I wanted to know at which pressure the band gap of HgAsI2N (Amm2) reaches 0.561 eV, within 0.020 eV. I answered this with calculations using rev-vdW-DF2 in VASP. Only the settings 0, 1.5, 3 and 6 GPa are open to calculation here.

A first calculation at 0 GPa gives 1.045 eV. My first run used a setting at one end of the range, and its value came out too high. That leaves only the settings on one side, so I ran 1.5 GPa next. It gives 0.908 eV. The linear estimate from the last two runs is about 5.3 GPa. I used 6 GPa, the nearest setting available, and it gives 0.566 eV. That result lies close enough to the target of 0.561 eV, and the search stops after three runs.